**Finding the biaxial strain in the (010) plane at which CoPt3Ge4 (Pm) reaches the wanted in-plane stress**

Using PBE in VASP 6.6.1, I looked for the biaxial strain in the (010) plane that brings the in-plane stress of CoPt3Ge4 (Pm) to -3.3 GPa, to within 0.3 GPa. Keep in mind that we can run it at -1.6, -0.8, +0.8 and +1.6 %, and at no other setting.

At -0.8 %, the first calculation gave -1.5 GPa.

Up to now the value is too high. It is known that more stretching needs more tensile stress. Following that, the search moves on to -1.6 %, where the result is -3.1 GPa. That meets the target within the tolerance, so there was no need to go further. In all, the search used two runs.